Our aim was to tune the strain along [010] under uniaxial stress until the volume per atom of LaYNb2O8 (C2) came within 0.006 Å³ of 12.900 Å³. All runs were done in the unnamed plane-wave code with r2SCAN+rVV10. The calculations could be done at -1.5, -1, -0.5 and 0 % only.

At −1.5 %, the result is 12.862 Å³.

So far the value is too low. We know that stretching a crystal usually gives it more volume, so the next step was −1 %, which gave 12.899 Å³.

That is within the tolerance, so the search stops here.